This brief seeks the biaxial strain in the (010) plane that brings the band gap of BaZr2SnO6 (Pmm2) to 4.181 eV within 0.008 eV, using HSE06@PBE in GPAW 26.7.0. The geometries used were relaxed with PBE in advance. Only the following settings can be calculated: -3.6, -2.4, -1.2 and 0 %.

The first run, at -3.6 %, gives 4.027 eV.

The search began at one end of the range, where the value came out too low. Moving to the only side left, -2.4 % gives 4.076 eV.

From the last two runs, a linear estimate places the target at roughly +0.2 %. The run at 0 %, the nearest setting, yields 4.186 eV.

The result is close enough to the target, and no further runs are needed.

The table below gives every run, in chronological order.

| strain (%) | band gap (eV) |
|---|---|
| -3.6 | 4.027 |
| -2.4 | 4.076 |
| 0 | 4.186 |